The search covers 17 crystals that contain iridium. Goal: a density of 11.54 g/cm³, within 0.40 g/cm³. Each candidate is run separately with LDA in the unnamed plane-wave code.

The mean atomic mass is already known for every candidate:

| candidate | structure | mean atomic mass (u) |
|---|---|---|
| IrRu3O8 | P2/m | 52 |
| CoPdIr2Si8 | Cmmm | 65 |
| Cr3Fe3Ir2 | P-6m2 | 88 |
| Ti2CuIr | P2_1/m | 88 |
| Pd2Ir2SiGe | P-6m2 | 116 |
| NiIrSi | half-Heusler | 93 |
| TiIrO4 | Cmmm | 51 |
| Nb2PtIrMo4 | Pm | 120 |
| Mn3Cr3Ir2 | P-6m2 | 88 |
| NiIr | R-3m | 125 |
| Al6CuIrMo | I4mm | 57 |
| Nb2PtIrW4 | Pm | 164 |
| Ir7Si2Ge2 | P3m1 | 141 |
| MnAlNiIr | Pmmm | 83 |
| YIr2Si2 | I4/mmm | 106 |
| FeIr | R-3m | 124 |
| CoIr3C | P4/mmm | 130 |

Among crystals that contain iridium, those with a higher mean atomic mass mostly have a higher density, according to earlier results. The choice follows that.

A first run on TiIrO4 returns a density of 8.20 g/cm³. The last result is below the target, so the search moves to a higher mean atomic mass. MnAlNiIr, with 83 u, gives 11.18 g/cm³. That matches 11.54 g/cm³ within the tolerance, so this is the crystal.